For CdAuSn2 (P-6m2), we search for the strain along [11-20] under uniaxial stress that gives a transverse strain of 0.487 % within 0.100 %, using SevenNet-l3i5 in SevenNet 0.13.0. The data set contains runs at -2.4, -1.2, +1.2 and +2.4 % only.

A first run at +1.2 % returns -0.539 %. Because the value is too low and a crystal that is stretched in one direction usually shrinks across it, the search chooses -1.2 % next. That run returns 0.556 %. That matches the target of 0.487 % within the tolerance, and the search ends after two runs.